Which of 9 crystals that contain rubidium has a minimum direct gap of 4.471 eV, within 0.100 eV? The minimum direct gap is calculated for one candidate at a time with HSE06@PBE in GPAW. Prior to these calculations, all structures were relaxed using PBEsol.

The mean atomic mass of each candidate is already known and is listed below.

```
candidate       structure  mean atomic mass (u)
Rb2SnBr6            Fm-3m                    85
Rb2PtSe2             Immm                   105
RbI             rock salt                   106
CsRbLiInCl6         F-43m                    55
Rb2HgSnTe4          I-42m                   125
Rb2S         antifluorite                    68
CsRbGe2I6          P4/mmm                   113
Rb2PdF6             Fm-3m                    43
RbAuO              I4/mmm                    99
```

For crystals that contain rubidium, previous results indicate that the minimum direct gap is mostly smaller where the mean atomic mass is higher. The choice of candidates is guided accordingly.

The first result, for Rb2PtSe2, is 2.675 eV.

The value lies below the target. Moving to a lower mean atomic mass, the next choice is Rb2S (mean atomic mass: 68 u), with the result 3.423 eV.

Since the value falls short of the target, the next candidate has a lower mean atomic mass. This is Rb2PdF6 (43 u), which yields 4.489 eV.

This is the crystal that was sought, and the search ends here.